We look for the strain along [001] under uniaxial stress that brings the minimum direct gap of GeSn5N8 (F-43m) to 1.250 eV (tolerance 0.030 eV), using HSE06@PBE in GPAW 26.7.0. All structures were relaxed with r2SCAN before these calculations. Runs are possible only at -3, -1.5, 0, +1.5 and +3 %.

The first run, at 0 %, gives 1.459 eV.

That is too high. One run does not show which way to go, so a second run follows at -1.5 %. It gives 1.484 eV.

The value moved away from the target. We turn around and try +3 %, which gives 1.202 eV.

With the target between the values at 0 % and +3 %, the next setting is +1.5 %, between the two. It yields 1.338 eV.

+1.5 % and +3 % sit next to each other in the list of settings. Their results enclose 1.250 eV, but each misses it by more than the tolerance. The search stops here with +3 % as the closest, at 1.202 eV. A straight line between the two points crosses the target near +2.5 %.